### Finding the biaxial strain in the (0001) plane that gives Mg2TiGeO6 (R3) a target density

This brief looks for the biaxial strain in the (0001) plane at which Mg2TiGeO6 (R3) has a density of 4.22 g/cm³, to within 0.01 g/cm³. The calculations use MACE-MPA-0 and are run with MACE 0.3.16. For reference, the available settings are 0, +0.5, +1 and +1.5 %, and no others.

A first run is made at 0 %. The result is 4.25 g/cm³. The current value is too high. From physics, stretching a crystal usually lowers its density, so the search steps to +0.5 %. This gives 4.22 g/cm³. With this, the target of 4.22 g/cm³ is reached within the tolerance, and no further runs are needed.